We have 12 crystals that contain magnesium and want one whose longitudinal speed of sound is 5.696 km/s, give or take 0.100 km/s. The longitudinal speed of sound is calculated with the unnamed code at the HISS level, one crystal at a time.

We can make use of the mean atomic mass, which is known for every candidate and given in this table.

| candidate | mean atomic mass (u) |
|---|---|
| Mg2AlAgSe4 (I-42m) | 62 |
| MgZnS2 (P3m1) | 38 |
| MgAg2SiSe4 (I-42m) | 73 |
| BaMgGa3 (I-4m2) | 74 |
| Mg2Sc6O (Fm-3m) | 37 |
| Mg2Sc6N (Fm-3m) | 37 |
| MgCu2SiSe4 (I-42m) | 62 |
| BaMgAl3 (I-4m2) | 49 |
| BaMgSi3 (I-4m2) | 49 |
| Mg3ZnSi2 (Pn-3m) | 32 |
| MgCuAgSiSe4 (I-4) | 67 |
| Mg2GaAgTe4 (I-42m) | 92 |

A helpful pattern from earlier results on crystals that contain magnesium is that a higher mean atomic mass usually comes with a lower longitudinal speed of sound. We follow it when choosing. The search starts with MgCuAgSiSe4, for which we obtain 4.298 km/s. Too low. Following the rule of thumb, we move to a lower mean atomic mass and try BaMgAl3 (49 u), which gives 5.627 km/s. This lies within the tolerance, so we have found our crystal after two runs.